### Search among crystals of two elements for a target effective electron mass

Which of 13 crystals of two elements has an effective electron mass of 0.50 mₑ, within 0.02 mₑ? Candidates are run in turn with GLLB-SC in GPAW 26.7.0. The crystal structures were relaxed with PBEsol beforehand.

For each candidate, the band gap from earlier calculations is as follows.

<table>
<tr><th>candidate</th><th>structure</th><th>band gap (eV)</th></tr>
<tr><td>HfO2</td><td>P4_2/nmc</td><td>7.76</td></tr>
<tr><td>SiO2</td><td>C2</td><td>10.29</td></tr>
<tr><td>BN</td><td>zinc blende</td><td>6.62</td></tr>
<tr><td>BeTe</td><td>wurtzite</td><td>3.35</td></tr>
<tr><td>BAs</td><td>zinc blende</td><td>1.73</td></tr>
<tr><td>SiC3</td><td>Imm2</td><td>1.05</td></tr>
<tr><td>BeS</td><td>wurtzite</td><td>5.60</td></tr>
<tr><td>GeO2</td><td>P4_12_12</td><td>6.30</td></tr>
<tr><td>ZrS2</td><td>P4_2/nmc</td><td>1.76</td></tr>
<tr><td>InP</td><td>wurtzite</td><td>1.57</td></tr>
<tr><td>CaO</td><td>rock salt</td><td>7.29</td></tr>
<tr><td>LiCl</td><td>rock salt</td><td>10.63</td></tr>
<tr><td>CsO</td><td>Immm</td><td>4.74</td></tr>
</table>

For crystals of two elements, earlier results link a larger band gap to a mostly larger effective electron mass. The next candidate is chosen on that basis. The first candidate is BeTe. Its effective electron mass comes out as 0.35 mₑ. Below target. The next candidate, BeS, has a larger band gap of 5.60 eV and returns 0.43 mₑ. Linear estimate from the last two points: band gap about 7.57 eV. The closest remaining candidate is HfO2, at 7.76 eV, which yields 0.97 mₑ. The last two results, joined by a straight line, point to a band gap of roughly 5.88 eV. Next: GeO2 (6.30 eV), result 0.51 mₑ. The search ends here with this crystal. Total: four runs.